Task: tune the thickness of a film with (110) faces until CuPtO2 (Pmna) has a mean nearest-neighbour distance of 1.9431 Å, within 0.0020 Å. All runs are MACE-MPA-0 in MACE. The available settings are limited to 4.9, 6.6, 8.2 and 9.9 Å, and the answer must be sought among these.

Starting point 8.2 Å, result 1.9331 Å. Too low so far. To see which direction helps, a second run at 6.6 Å: 1.9230 Å. Wrong way. A run at 9.9 Å, on the opposite side, gives 1.9435 Å. That is within the tolerance, so the search stops here after three runs.

For the record, every run described so far is listed below in the order it was done.

```
thickness (Å)  mean nearest-neighbour distance (Å)
8.2                                         1.9331
6.6                                         1.9230
9.9                                         1.9435
```